The aim was to find, among 11 crystals of space group R3m that contain oxygen, a crystal with a band gap of 2.339 eV within 0.100 eV. Calculations used revPBE in SIESTA 5.4.2, one candidate after another.

We list below the volume per atom of each candidate. The values come from earlier calculations.

```
candidate  volume per atom (Å³)
HfSi3O8                  20.438
NaNbO3                   13.021
Si3GeO8                  18.671
ZrSi3O8                  20.570
TiSi3O8                  19.341
BaTiO3                   13.850
KNbO3                    13.814
Si3SnO8                  20.285
BaSrTi2O6                13.213
ZnCuO2                   12.341
PbTiO3                   13.268
```

The choice of candidates followed a trend from earlier results for crystals of space group R3m that contain oxygen. In these, the volume per atom and the band gap mostly rise together.

1. For KNbO3, the first candidate, the band gap is 2.473 eV.
2. The value is too high. The next candidate, PbTiO3, has a smaller volume per atom of 13.268 Å³ and gives 2.574 eV.
3. The result for PbTiO3 runs against the expected trend. So the volume per atom does not fully determine the outcome. To lower the result, we chose NaNbO3, whose volume per atom is smaller (13.021 Å³). This gives 2.292 eV.

This is the crystal that was sought.